This search targets an effective hole mass of 2.83 mₑ (within 0.02 mₑ) for CsLi3S2 (P-3m1), varying the biaxial strain in the (0001) plane. All runs use PBE in Quantum ESPRESSO. Runs can be performed at -2, -1, 0, +1 and +2 %, but not at any intermediate setting.

At +2 %, the first result is 2.96 mₑ.

A value that is too high at an end setting leaves only one direction open. Moving that way, we try 0 % next and find 2.72 mₑ.

By a linear estimate the target lies near +0.9 %. The nearest setting we can use is +1 %, which gives 2.84 mₑ.

This matches the target of 2.83 mₑ within the tolerance, so the search ends.